For GaInSeS (P3m1), the biaxial strain in the (0001) plane is sought at which the mean nearest-neighbour distance equals 2.4969 Å within a tolerance of 0.0020 Å. The calculations use MACE-MPA-0+D3(BJ) in MACE 0.3.16. At settings other than -2.4, -1.2, 0, +1.2 and +2.4 %, no runs could be done.

Starting at 0 %, one obtains 2.5033 Å. The current result is too high, and stretching a crystal usually moves its atoms apart. This fixes the side on which the next setting is chosen. At -2.4 % the calculation gives 2.4830 Å. A linear estimate from the last two results places the target near -0.8 %. The run is made at -1.2 %, the closest available setting, and yields 2.4929 Å. No available setting meets the tolerance. The target of 2.4969 Å lies between the results for the neighbouring settings -1.2 % and 0 %, of which -1.2 % comes closer, at 2.4929 Å. A straight line through the two results reaches the target near -0.7 %.

The following table records each run in the sequence in which it was made.

| strain (%) | mean nearest-neighbour distance (Å) |
|---|---|
| 0 | 2.5033 |
| -2.4 | 2.4830 |
| -1.2 | 2.4929 |